## Search among crystals that contain oxygen for a set shear modulus

Target: a shear modulus of 115 GPa, within 3 GPa, for one of 9 crystals that contain oxygen. Calculations are done one at a time with PBEsol in the unnamed plane-wave code. Earlier calculations give the volume per atom of each candidate:

| candidate | structure | volume per atom (Å³) |
|---|---|---|
| Al2Ga2SiO8 | C2/m | 10.16 |
| Mg3SnO | Pm-3m | 16.44 |
| Lu2Sn2O7 | C2/m | 15.44 |
| PtSnO2 | R-3m | 14.49 |
| AlInO3 | R3c | 10.20 |
| Hf3TiO8 | Immm | 11.94 |
| Y2Ge2O7 | C2/m | 14.01 |
| CaMgCdO3 | C2/m | 14.07 |
| Ti3GeO8 | C2/m | 10.12 |

Guide for the choice: in earlier results for crystals that contain oxygen, a larger volume per atom mostly comes with a lower shear modulus. Run 1 is AlInO3. Result: 101 GPa. The result is below target. Next comes Ti3GeO8, whose volume per atom is smaller at 10.12 Å³, and it gives 116 GPa. Match found. The search ends with this crystal.